Calculations with PBE (Quantum ESPRESSO) are used to find the biaxial strain in the (110) plane that brings the minimum direct gap of Sc2AlN3 (I4/mmm) to 0.452 eV, within 0.006 eV. Calculations are available only at the following settings: -2.4, -1.2, 0, +1.2 and +2.4 %.

The first setting, 0 %, yields 0.440 eV. The result is below the target. A single run does not indicate the direction, so −1.2 % is tested next, giving 0.379 eV.

The change was in the wrong direction. Reversing to +1.2 % gives 0.455 eV. This meets the target of 0.452 eV within tolerance, and the search stops. An interpolated value of about +0.96 % corresponds to exactly 0.452 eV.

All runs described above are listed below in the order performed.

```
strain (%),minimum direct gap (eV)
0,0.440
-1.2,0.379
1.2,0.455
```